## Screening crystals that contain iodine for a given maximum zone-centre phonon frequency without LO shift

Target: a maximum zone-centre phonon frequency without LO shift of 116.32 cm⁻¹, within 8.00 cm⁻¹. Candidates: 12 crystals that contain iodine. Method: PET-MAD-S 1.6 in UPET, one candidate per run. Each candidate has a mean nearest-neighbour distance from earlier calculations. These are listed below.

| candidate | structure | mean nearest-neighbour distance (Å) |
|---|---|---|
| Cu4I3Cl | Cm | 2.47 |
| Li4AgI5 | I4/mmm | 2.98 |
| Rb2SnI4BrCl | I4mm | 2.99 |
| LaI3 | P6_3/m | 3.33 |
| Na3ScI4F2 | I4/mmm | 2.58 |
| Ge4Sb2IBr | Cm | 2.84 |
| TiZnI6 | R-3 | 2.77 |
| Cs2NaI3 | P-3m1 | 3.57 |
| Cd2SbI | P4/mmm | 3.06 |
| Cs2LiAlI6 | P4/mmm | 3.03 |
| RbSr2AsI2 | P-6m2 | 3.35 |
| KAgI2 | P-3m1 | 3.20 |

Previous results on crystals that contain iodine indicate that the maximum zone-centre phonon frequency without LO shift is mostly lower when the mean nearest-neighbour distance is larger. This trend directs the search. Run 1: Ge4Sb2IBr, with a maximum zone-centre phonon frequency without LO shift of 170.97 cm⁻¹. The value is too high. The candidate Li4AgI5 has a larger mean nearest-neighbour distance, 2.98 Å, and its result is 243.55 cm⁻¹. The result for Li4AgI5 moved away from the target, against the rule of thumb. The mean nearest-neighbour distance alone does not decide the outcome. The search continues. Since the value is above the target, the search moves to a larger mean nearest-neighbour distance. LaI3, at 3.33 Å, yields 113.54 cm⁻¹. The crystal meets the criterion, so no further candidate is needed. Total: three runs.